Selecting from crystals of three elements by formation energy

Among 12 crystals of three elements, one with a formation energy of −3.04 eV/atom, within 0.10 eV/atom, is sought. Candidates are calculated one at a time with HSE06 in the unnamed code. The table lists the known mean atomic mass of every candidate.

```json
[
  {"candidate": "Ti2NiW", "structure": "P4/mmm", "mean atomic mass (u)": 84.57},
  {"candidate": "Y3GaO", "structure": "Pm-3m", "mean atomic mass (u)": 70.49},
  {"candidate": "LuWO4", "structure": "Cmmm", "mean atomic mass (u)": 70.47},
  {"candidate": "HfTiO4", "structure": "I4_1md", "mean atomic mass (u)": 48.39},
  {"candidate": "V2AlC", "structure": "R-3m", "mean atomic mass (u)": 35.22},
  {"candidate": "Nb4C3N", "structure": "Fmm2", "mean atomic mass (u)": 52.71},
  {"candidate": "Al4Ni3Ag", "structure": "Cmmm", "mean atomic mass (u)": 48.98},
  {"candidate": "Sn5PbS6", "structure": "C2/m", "mean atomic mass (u)": 82.76},
  {"candidate": "Ti6Si2Ge", "structure": "P-62m", "mean atomic mass (u)": 46.22},
  {"candidate": "Sr2Ti2O5", "structure": "P4/mmm", "mean atomic mass (u)": 39.00},
  {"candidate": "Zr2AlSi2", "structure": "Immm", "mean atomic mass (u)": 53.12},
  {"candidate": "LiScO2", "structure": "R-3m", "mean atomic mass (u)": 20.97}
]
```

In earlier results for crystals of three elements, mean atomic mass and formation energy mostly rise together, a higher mean atomic mass coming with a higher formation energy. The next candidate is chosen accordingly. Calculated first, Al4Ni3Ag gives −0.54 eV/atom. The value is too high, so LiScO2 is tried next for its lower mean atomic mass of 20.97 u. It gives −2.99 eV/atom. This crystal is the one looked for, found after two runs.